Among 13 single layers, one with an ionisation energy of 6.653 eV, within 0.100 eV, was sought. The ionisation energy was calculated for one candidate at a time with the unnamed code at the r2SCAN level.

The table below gives the band gap of each candidate, as obtained in earlier calculations.

| candidate | band gap (eV) |
|---|---|
| ZrSe3 | 1.0 |
| ZnSn2O3 | 2.4 |
| Al2SeS | 2.3 |
| ThTe3 | 1.1 |
| BP | 1.1 |
| WSe2 | 1.6 |
| CdBr2 | 4.0 |
| MgZnCl4 | 5.3 |
| Cd2PbBr6 | 3.8 |
| CdI2 | 3.2 |
| InCl3 | 4.6 |
| Bi2Sb2Te3S3 | 0.9 |
| YTe2I2 | 1.3 |

For single layers, it was found earlier that the ionisation energy is mostly higher where the band gap is larger. This trend is used in selecting candidates.

The search was started with ZrSe3. Its ionisation energy was found to be 5.671 eV. The value falls short of the target. Accordingly, Al2SeS, whose band gap is larger at 2.3 eV, was calculated next and yielded 6.196 eV. A linear estimate from the last two results indicated a band gap of about 3.4 eV. The nearest remaining candidate, CdI2 (3.2 eV), yielded 6.632 eV. This crystal meets the tolerance and is recorded as the result of the search, which required three runs.